Which biaxial strain in the (0001) plane gives GeBi3SbTe7 (P3m1) a minimum direct gap of 0.581 eV? A deviation of up to 0.010 eV is accepted. The minimum direct gap is calculated with r2SCAN+rVV10 in VASP 6.6.1. The available settings are -1.2, 0, +1.2 and +2.4 %. No others can be computed.

The first setting tried is +2.4 %. It yields 0.489 eV. The value from the first run is too low. That run used an extreme setting, so every remaining setting lies on one side. We try 0 % next and get 0.676 eV.

A linear estimate from the last two points gives about +1.2 %. We run the closest available setting, +1.2 %, and get 0.583 eV. This is within the tolerance. The search ends.